The target is a density of 8.09 g/cm³ for NiAs (NiAs type), with a tolerance of 0.02 g/cm³. The pressure is varied between runs, each calculated with PBEsol in VASP. At settings other than 0, 2, 4 and 8 GPa, no runs could be done.

The search begins at 8 GPa, where the result is 8.37 g/cm³.

The current result is too high, and pressure raises the density. This fixes the side on which the next setting is chosen. At 4 GPa the calculation gives 8.19 g/cm³.

Drawing a straight line through the two most recent results gives an estimate of about 1.8 GPa. At the nearest available setting, 2 GPa, the value is 8.09 g/cm³.

The deviation from the target is now within the tolerance, and the search is concluded.